### Finding the strain along [100] under uniaxial stress at which Al2Ga3InN6 (Cm) has a given density

We want the density of Al2Ga3InN6 (Cm) to be 5.362 g/cm³, within 0.005 g/cm³. The question is which strain along [100] under uniaxial stress gives this. Calculations with MACE-MPA-0 in MACE 0.3.16 answer it. A calculation is possible at -2, -1, 0, +1 and +2 %, but at no other setting.

At 0 %, the first calculation gives 5.335 g/cm³. The value so far is too low. We know that stretching a crystal usually lowers its density. So the next setting is −2 %, on the side this points to. It gives 5.390 g/cm³.

Draw a straight line through the last two results. It meets the target near −1.0 %. We run at −1 %, the closest setting. The result is 5.363 g/cm³. This meets the target of 5.362 g/cm³ within the tolerance. The search took three runs.